This section follows a search for the biaxial strain in its plane that brings the band gap of MoO3 (single layer) to 2.10 eV, with a tolerance of 0.03 eV, based on LDA runs in GPAW. The geometries were taken from an earlier relaxation with r2SCAN. Runs are available at -2, -1, 0, +1 and +2 % and at no other settings, which means the setting in question can only be one of these.

The initial run is made at −1 % and gives 1.65 eV. The result falls short of the target, and a second point is needed to tell which way to move. At +1 %, the value is 1.96 eV.

A linear estimate from the last two results places the target near +1.9 %. The closest setting available is +2 %, where the value is 2.09 eV. The result is within the tolerance of the target, which concludes the search.